Screening crystals that contain potassium for a target minimum direct gap

The question is which of 11 crystals that contain potassium has a minimum direct gap of 5.3 eV, within 0.2 eV. The minimum direct gap is calculated with mBJ in VASP, one candidate at a time. The crystal structures were relaxed beforehand with PBEsol, not with the method used for these values.

For each candidate the mean atomic mass is already available:

```
candidate         structure  mean atomic mass (u)
KMgH3      cubic perovskite                    13
KLaSn2O6              I-42m                    51
CsKF2                P4/mmm                    53
K2NaBiF6             P4/mmm                    42
KCdP                 P4/nmm                    61
K2PtS2                 Immm                    67
KLaZr2O6              Fm-3m                    46
K2SnSe3                 P-1                    72
K2S            antifluorite                    37
KLaTi2O6              Fm-3m                    37
K2Ag2TeSe              P4mm                    83
```

For crystals that contain potassium, previous results suggest that the mean atomic mass and the minimum direct gap tend to move in opposite directions. So a candidate with a higher mean atomic mass is likely to have a smaller minimum direct gap.

1. For K2PtS2, the first one tried, the minimum direct gap is 2.5 eV.
2. To bring the value up, the next candidate needs a lower mean atomic mass. That is K2NaBiF6, with 42 u, which gives 4.7 eV.
3. We are below the target, so I chose K2S, which has a lower mean atomic mass (37 u). The calculation gives 5.3 eV.

So this crystal is the one, found after three runs.